**Worked example: searching crystals that contain calcium for a target density of states near the Fermi level**

Our goal is a crystal with a density of states near the Fermi level of 0.622 states/eV per atom, allowing 0.060 states/eV per atom either way. There are 13 crystals that contain calcium to choose from, and each calculation, done with r2SCAN in VASP, covers one of them.

From earlier calculations we already know the mean nearest-neighbour distance of every candidate:

```
candidate	mean nearest-neighbour distance (Å)
CaIn2Sn (P4/mmm)	3.291
CaCuH3 (cubic perovskite)	1.947
CaRu2PbO6 (I-42m)	2.090
Ca7La (P-6m2)	3.891
CaLi2 (cubic Laves)	3.299
CaFe2As2 (I4/mmm)	2.457
Ca2La (cubic Laves)	3.815
CaPt2P2 (I4/mmm)	2.500
CaHg2 (P6/mmm)	3.029
CaAl6 (Pm-3m)	2.731
CaIn2 (P6_3/mmc)	3.035
CaMgH4 (P4/mmm)	2.156
CaAgGe (P-62m)	2.852
```

Among crystals that contain calcium, a larger mean nearest-neighbour distance has mostly gone with a higher density of states near the Fermi level in earlier results, which tells us where to look.

Starting with CaCuH3, we get 0.033 states/eV per atom. Since the result is too low, CaPt2P2 comes next. Its mean nearest-neighbour distance of 2.500 Å is larger. The calculation gives 0.348 states/eV per atom. Drawing a straight line through the last two points, we expect the target near a mean nearest-neighbour distance of 2.981 Å. The closest candidate left is CaHg2, at 3.029 Å. Its result is 0.450 states/eV per atom. Being below the target, the result points to a larger mean nearest-neighbour distance. For CaIn2Sn (mean nearest-neighbour distance 3.291 Å), the calculation gave 0.458 states/eV per atom. This is too low, so a crystal with a larger mean nearest-neighbour distance is chosen next: CaLi2, with a mean nearest-neighbour distance of 3.299 Å. It gives 0.750 states/eV per atom. The search ends without finding a suitable crystal. By our rule and the values computed so far, the mean nearest-neighbour distance should lie between 3.291 Å and 3.299 Å, yet none of the remaining candidates falls there. The closest result was for CaLi2, which gave 0.750 states/eV per atom.